Goal: find the share of In replaced by Al at which the lattice parameter a of InSe (R3m) reaches 6.803 Å, within 0.030 Å. Calculated with LDA in SIESTA. We can compute at 0, 25, 50, 75 and 100 % and at no other settings.

First run at 75 %: 6.563 Å.

Too low. Probe at 100 % to find the direction. It gives 6.450 Å.

A line through the last two points hits the target near 22 %. Closest option is 25 %. Got 6.819 Å.

This is within the tolerance of the target. The search ends.